The target is a mean nearest-neighbour distance of 2.6005 Å for LiRh3 (Imm2), with a tolerance of 0.0030 Å. Runs with PET-MAD-S 1.6 in UPET are made at different values of the biaxial strain in the (100) plane until it is met. No settings other than -1.6, -0.8, 0, +0.8 and +1.6 % can be run.

A first run at 0 % gives 2.5949 Å.

Because stretching a crystal usually moves its atoms apart, the search can respond to a value that is too low in a definite way. It continues with +0.8 %. That run gives 2.6077 Å.

A linear interpolation between the results for 0 % and +0.8 % reaches the target of 2.6005 Å at about +0.35 %. That point lies between two available settings. Neither of them meets the tolerance. The closest result is 2.5949 Å, for 0 %.